### Searching among crystals that contain oxygen for a given maximum atomic spin moment

We look for a maximum atomic spin moment of 3.84 μB, within 0.09 μB, among 9 crystals that contain oxygen. The candidates are calculated one after the other with r2SCAN, run in GPAW. Before these calculations, each structure had been relaxed with PBEsol.

Before we begin, it helps to see what is known. Earlier calculations give the following densities of states near the Fermi level for the candidates.

| candidate | structure | DOS within 0.2 eV of the Fermi level (states/eV per atom) |
|---|---|---|
| LaFeO3 | R-3c | 0.3 |
| CoO | rock salt | 1.7 |
| FeRuO3 | R3c | 0.4 |
| Ba2SrRuO6 | R-3 | 0.5 |
| SrFeO2 | P4/mmm | 0.3 |
| BaYMnCuO5 | P4mm | 0.2 |
| TiTaO4 | Cmmm | 0.4 |
| NiO | zinc blende | 0.7 |
| BaYFeCuO5 | P4mm | 0.1 |

We can make use of earlier results for crystals that contain oxygen. In those, the density of states near the Fermi level and the maximum atomic spin moment mostly move in opposite directions, so a higher density of states near the Fermi level points to a smaller maximum atomic spin moment.

The first candidate is SrFeO2, which gives 3.23 μB. That is too low, so next we pick a crystal with a lower density of states near the Fermi level: BaYFeCuO5, at 0.1 states/eV per atom. It gives 3.87 μB. That value is near enough to the target, and we stop here with this crystal.